Using PBEsol in Quantum ESPRESSO 7.5, the mean nearest-neighbour distance of TaMoN2 (P-3m1) is calculated at several values of the biaxial strain in the (10-10) plane until it comes to 2.188 Å, within 0.002 Å. The calculations are limited to -1.6, -0.8, 0, +0.8 and +1.6 %, and no other settings are possible.

The first run, at +1.6 %, gives 2.195 Å.

Current value: too high. Because stretching a crystal usually moves its atoms apart, the search moves toward +0.8 %. Result: 2.189 Å.

This is within the tolerance, so the search stops here.